We calculate the maximum zone-centre phonon frequency without LO shift of 12 crystals of space group P4_2/mnm one by one with PET-OMAD-S in UPET until one reaches 332.2 cm⁻¹ within 20.0 cm⁻¹.

The following table shows the volume per atom of each candidate, taken from earlier calculations.

| candidate | volume per atom (Å³) |
|---|---|
| GeO2 | 9.418 |
| BeO | 7.149 |
| CuO | 11.600 |
| HfO2 | 12.375 |
| GaP | 21.179 |
| WS2 | 18.034 |
| TiO2 | 10.316 |
| CdF2 | 15.318 |
| ZnF2 | 11.625 |
| WSe2 | 20.995 |
| WO2 | 10.979 |
| TiSe2 | 21.786 |

Earlier results for crystals of space group P4_2/mnm show that those with a larger volume per atom mostly have a lower maximum zone-centre phonon frequency without LO shift. This guides the choice of candidates.

We begin with HfO2, which gives 772.3 cm⁻¹.

We continue with GaP, whose volume per atom is larger at 21.179 Å³, because the last result is too high. This yields 382.7 cm⁻¹.

This is too high, so we turn to a crystal with a larger volume per atom: TiSe2, with 21.786 Å³, which gives 326.6 cm⁻¹.

The result matches the target within the tolerance, which identifies this crystal as the one sought.